Exercise: search 15 crystals that contain magnesium for a mean nearest-neighbour distance of 2.3016 Å. The tolerance is 0.0400 Å. We calculate one candidate at a time with r2SCAN in the unnamed code.

The mean atomic mass of each candidate is already known. It is listed below.

| candidate | mean atomic mass (u) |
|---|---|
| CaMg5GeSnO2 (Amm2) | 38.49 |
| MgNi5Te6 (P-31m) | 90.28 |
| SrMg2InSn (I4mm) | 73.95 |
| Mg3Cu3SeS5 (P3m1) | 41.90 |
| MgAl (Fd-3m) | 25.64 |
| Mg6ZnO7 (R-3m) | 23.09 |
| MgCdS2 (P3m1) | 50.21 |
| MgZnSe2 (P4/mmm) | 61.91 |
| Mg2Zn3SeS4 (R3m) | 45.20 |
| MgGa2TeSe3 (P1) | 75.47 |
| MgAgSn (half-Heusler) | 83.63 |
| MgZn5O6 (P3m1) | 37.27 |
| Mg2ZnCdO4 (Amm2) | 36.30 |
| MgSn2Sb2 (R-3m) | 101.05 |
| MgTe (rock salt) | 75.95 |

Earlier results for crystals that contain magnesium show a trend. Those with a higher mean atomic mass mostly have a larger mean nearest-neighbour distance. We use this to guide the choice.

The search begins with MgZnSe2, which gives 2.6980 Å.

Too high. Next comes MgZn5O6, with a lower mean atomic mass of 37.27 u. It yields 1.9703 Å.

We draw a straight line through the last two results. It reaches the target near a mean atomic mass of 48.49 u. The closest candidate left is MgCdS2 (50.21 u), which gives 2.4772 Å.

A linear estimate from the last two results suggests a mean atomic mass of about 45.73 u. Among those left, Mg2Zn3SeS4 is nearest, at 45.20 u. Its result is 2.3743 Å.

From the last two points, a straight line predicts a mean atomic mass of roughly 41.66 u. The nearest remaining crystal is Mg3Cu3SeS5, with 41.90 u. It yields 2.3253 Å.

That completes the search. The answer is Mg3Cu3SeS5, at 2.3253 Å, after five runs.